**Screening crystals that contain chlorine by bulk modulus**

Which of 11 crystals that contain chlorine has a bulk modulus of 68.1 GPa, within 2.0 GPa? We calculated the bulk modulus one candidate at a time with MACE-MPA-0 in MACE. The mean nearest-neighbour distance of every candidate is available from earlier calculations and is collected here.

| candidate | structure | mean nearest-neighbour distance (Å) |
|---|---|---|
| Li6BrClO2 | P4/mmm | 2.13 |
| CsGaCl3 | cubic perovskite | 2.83 |
| LiInAsCl | R3m | 2.57 |
| LiAgBrCl | P4/mmm | 2.81 |
| Ca2ZnCl2O2 | I4/mmm | 2.35 |
| ZnPbCl6 | R-3 | 2.52 |
| Ta2Au2P3Cl3 | Amm2 | 2.48 |
| SnPbBi2Cl2O4 | Amm2 | 2.50 |
| Li6MgCl8 | Fm-3m | 2.56 |
| Cs2SnCl6 | Fm-3m | 2.77 |
| Pt2NCl | P-4m2 | 2.15 |

For crystals that contain chlorine, earlier results show a lower bulk modulus mostly where the mean nearest-neighbour distance is larger, so this trend guides the search.

Starting with SnPbBi2Cl2O4, we obtain 48.7 GPa. This is too low, so we turned to a crystal with a smaller mean nearest-neighbour distance: Ca2ZnCl2O2, whose mean nearest-neighbour distance is 2.35 Å, gives 64.0 GPa. The value is below the target, and the next candidate therefore has a smaller mean nearest-neighbour distance. For Pt2NCl, with 2.15 Å, the result is 97.2 GPa. Taken together, the results so far and the rule guiding the search place the wanted crystal at a mean nearest-neighbour distance between 2.15 Å and 2.35 Å, but none of the remaining untried candidates falls in that range. The closest result was that of Ca2ZnCl2O2, at 64.0 GPa, so the search ends here after three runs without a match.